Among 9 crystals that contain aluminium, the aim was to find one with a band gap of 1.07 eV, within 0.10 eV. Each candidate was calculated separately with r2SCAN in VASP.

From earlier calculations, the formation energy of every candidate was already known. These values are listed below.

```
candidate       structure  formation energy (eV/atom)
Al5Ga2In3As10          Pm                      -0.506
Al4CdAs4Te            R3m                      -0.552
Al5GaN6              Amm2                      -1.370
ZrHfAl4O10           Amm2                      -3.457
Ti5Al10Mo            P4mm                      -0.446
AlGaRh2           Heusler                      -0.948
Sc2Al3InCd3O12         Cm                      -2.620
AlAuS2              P-3m1                      -0.490
AlP2               P6/mmm                       0.516
```

For crystals that contain aluminium, earlier results had shown that a higher formation energy mostly went with a smaller band gap. The next candidate was chosen with this in mind.

1. I started with AlP2, which gave 0.00 eV.
2. The value was too low. The next candidate therefore had a lower formation energy: Ti5Al10Mo, with -0.446 eV/atom, which gave 0.00 eV.
3. Because the result was too low, the search turned to a lower formation energy. Al5GaN6, with a formation energy of -1.370 eV/atom, gave 3.42 eV.
4. From a straight line through the last two results, the target corresponded to a formation energy of about -0.735 eV/atom. Among the candidates left, Al4CdAs4Te was nearest at -0.552 eV/atom. Its result was 1.09 eV.

This identified the crystal that had been sought, so no more candidates were checked.